We search 10 films with (11-20) faces that contain sulfur for one with an electron affinity of 3.472 eV within 0.060 eV, calculating the electron affinity with PW91 in GPAW for one candidate at a time. The calculations start from structures relaxed with PBE.

The following table gives the band gap of each candidate as obtained in earlier calculations.

```
candidate,crystal structure,film,band gap (eV)
Ga2S3(11-20),R-3c,6.2 Å,1.18
MgZn3Se2S2(11-20),P3m1,6.0 Å,2.41
ZnCdSeS(11-20),P3m1,8.2 Å,1.91
GaInS3(11-20),R3c,9.7 Å,0.92
Mg2SeS(11-20),P3m1,12.5 Å,2.99
AgBiS2(11-20),R-3m,8.1 Å,0.99
MgHgS2(11-20),R3m,8.3 Å,1.72
SnPbTeS(11-20),R3m,4.4 Å,1.27
MgCdS2(11-20),P3m1,8.2 Å,2.43
CdS(11-20),wurtzite,10.5 Å,1.66
```

The choice follows a trend from earlier results for films with (11-20) faces that contain sulfur: those with a larger band gap mostly show a smaller electron affinity. The first candidate, AgBiS2(11-20), gives 3.846 eV. The value exceeds the target, and we choose SnPbTeS(11-20), whose band gap is larger at 1.27 eV. It gives 3.507 eV. This crystal meets the requirement, and no further candidates need checking.